Target: a volume per atom of 27.499 Å³ ± 0.060 Å³ for BiSe (rock salt). Setting varied: pressure. Method: PBEsol in CP2K. Runs are available only at 0, 1, 2 and 3 GPa.

The first run, at 0 GPa, gives 28.754 Å³. Because pressure lowers the volume per atom, a value that is too high calls for a move toward 2 GPa. That run gives 27.888 Å³. The last two results, joined by a straight line, point to about 2.9 GPa. We run the nearest available setting, 3 GPa, and obtain 27.503 Å³. The result matches the target of 27.499 Å³ within the tolerance, so the search stops after three runs.

For reference, the runs are listed below in the order performed.

```
pressure (GPa)  volume per atom (Å³)
0                             28.754
2                             27.888
3                             27.503
```